Goal: the share of Te replaced by Se at which WSnTe4 (Imma) has a mean nearest-neighbour distance of 2.737 Å, within 0.010 Å. Calculations with optB88-vdW in CP2K. Settings other than 0, 25, 50, 75 and 100 % cannot be run.

First run at 0 %: 2.810 Å.

Too high at the first run, which used the outermost setting. The next run therefore uses 50 % and gives 2.680 Å.

By a linear estimate the target lies at about 28 %. Next run at 25 %, the nearest setting: 2.737 Å.

The target of 2.737 Å is met within tolerance, so the search stops here.